9 crystals that contain calcium are candidates. Goal: Debye temperature 233 K within 7 K. The Debye temperature of each is computed in turn with PET-OMAD-S in UPET. The mean atomic mass of each candidate is already known:

```
candidate           structure  mean atomic mass (u)
SrCaTe2                P4/mmm                 95.72
Sr3Ca3V4O14              Cmmm                 33.79
Ca2SbCl                  P3m1                 59.34
CaWO3        cubic perovskite                 54.38
CaCd3F8                 Pm-3m                 44.11
Ca2AgGe                  Amm2                 65.16
Ca4InAuN2                Amm2                 62.51
CaSnBi2                P4/mmm                144.19
CaAsP2                   C2/m                 44.24
```

Earlier results for crystals that contain calcium show that those with a higher mean atomic mass mostly have a lower Debye temperature. This guides the choice of candidates.

Ca4InAuN2 is calculated first: 274 K.

Above target. SrCaTe2, whose mean atomic mass is higher at 95.72 u, gives 227 K.

This crystal matches the target of 233 K. The search ends after two runs.